ZnSn4Se5 (I4/mmm): pressure required for a given lattice parameter a

For ZnSn4Se5 (I4/mmm), the lattice parameter a is to be brought to 4.1259 Å, within 0.0070 Å, by choice of pressure. Each run is a calculation with PBEsol in VASP 6.6.1. Only the following settings are available for calculation: 0, 1.5, 3 and 6 GPa.

The first run, at 0 GPa, gives 4.1690 Å.

The last result is too high, and pressure usually shortens the lattice parameters. Accordingly, 3 GPa is tried next. It yields 4.0935 Å.

From the last two runs, a straight line puts the target near 1.7 GPa. Taking the closest setting, 1.5 GPa, gives 4.1282 Å.

The tolerance is met, so no further run is needed.